Target lattice parameter b of NaCrSe2 (C2/m) reached through the pressure

The pressure at which the lattice parameter b of NaCrSe2 (C2/m) reaches 3.733 Å, within 0.003 Å, is sought by calculations with PBE in Quantum ESPRESSO. Calculations are available for 0, 1, 2 and 3 GPa only.

Starting at 3 GPa, a value of 3.716 Å is obtained.

It is known that pressure usually shortens the lattice parameters. As the current value is too low, 1 GPa is run next and gives 3.752 Å.

The target is estimated at about 2.1 GPa by a straight line through the last two points. A run at 2 GPa, the nearest available setting, gives 3.734 Å.

This is within the tolerance, and the search is ended.